A crystal with a chosen maximum zone-centre phonon frequency without LO shift among crystals of space group Cm

You wanted to know which of the 14 crystals of space group Cm has a maximum zone-centre phonon frequency without LO shift of 316 cm⁻¹, within 20 cm⁻¹. Since the maximum zone-centre phonon frequency without LO shift has to be calculated for one candidate at a time, I ran them one after another with MACE-MPA-0 in MACE. Each candidate's volume per atom was already available from earlier calculations, and the table below lists them.

```
candidate     volume per atom (Å³)
CdCu2SiSeS3                 20.510
Si5SnPbC5                   15.283
MgHg5O6                     17.408
Al5AsP2N2                   16.267
TaNb2VC2                    13.287
Al5GaP3N3                   15.053
Ga5As3P2                    22.474
Nb2AsP3                     16.445
Sn2Pb3Se4S                  28.759
Al3In2As4P                  25.010
Al4In2Sb3As3                28.219
Al3GaIn2P6                  22.599
VFe5Ge2Sn2                  15.047
MgCu2SiSe3S                 21.672
```

In earlier results for crystals of space group Cm, the ones with a larger volume per atom mostly have a lower maximum zone-centre phonon frequency without LO shift, so I picked candidates with that in mind.

I started with CdCu2SiSeS3, whose maximum zone-centre phonon frequency without LO shift came out at 449 cm⁻¹. Being too high, the result pointed to a crystal with a larger volume per atom. That was Al3In2As4P, at 25.010 Å³, with a result of 404 cm⁻¹. That is too high, so next I took a crystal with a larger volume per atom: Al4In2Sb3As3, whose volume per atom is 28.219 Å³. It gave 319 cm⁻¹. That makes this crystal the one being looked for, and the search stops here.